Using VASP with PBEsol, runs at several values of the pressure are made until the lattice parameter a of BaTiO3 (R3m) is within 0.0090 Å of 5.5677 Å. Runs are available only at the following settings: 0, 4, 8 and 16 GPa.

The first run, at 0 GPa, gives 5.6352 Å. So far the result is too high. It is known that pressure usually shortens the lattice parameters, which points the search toward 8 GPa. That run gives 5.5427 Å. From a straight line through the two latest results, the target should be reached at roughly 5.8 GPa. At 4 GPa, the nearest setting available, the result is 5.5853 Å. Here the search runs out of settings. The result for 4 GPa and the result for 8 GPa sit on either side of 5.5677 Å, but neither is within the tolerance. Of the two, 4 GPa comes closest with 5.5853 Å. Joining the two results with a straight line reaches 5.5677 Å near 5.7 GPa.